## Screening crystals that contain phosphorus by Debye temperature

The aim is a crystal with a Debye temperature of 244.59 K, within 10.00 K, chosen from 12 crystals that contain phosphorus. Candidates are calculated one by one with PET-OMAD-S in UPET.

The following table gives the mean atomic mass of the candidates, which is known beforehand.

| candidate | structure | mean atomic mass (u) |
|---|---|---|
| Al5AsP4 | I-4m2 | 33 |
| Al2In2SbP3 | Cmm2 | 62 |
| CsKSn2P2 | P3m1 | 79 |
| In2AsP | P3m1 | 84 |
| In4SbAs2P | Cm | 95 |
| B4Sb3P | P-43m | 55 |
| AlGa2SbP2 | P3m1 | 58 |
| Al3AsP2 | P-3m1 | 36 |
| In8As7P | Pm | 92 |
| AlGaIn2P4 | P3m1 | 56 |
| Al3InP4 | R3m | 40 |
| Ga5AsP4 | I-4m2 | 55 |

Earlier results for crystals that contain phosphorus show that those with a higher mean atomic mass mostly have a lower Debye temperature. I use this to guide my choice.

To begin, I calculate AlGaIn2P4 and obtain a Debye temperature of 340.48 K. Too high, then. I move to In2AsP, whose mean atomic mass is higher at 84 u, and get 253.23 K. That meets the target 244.59 K within the tolerance, so the search ends with this crystal.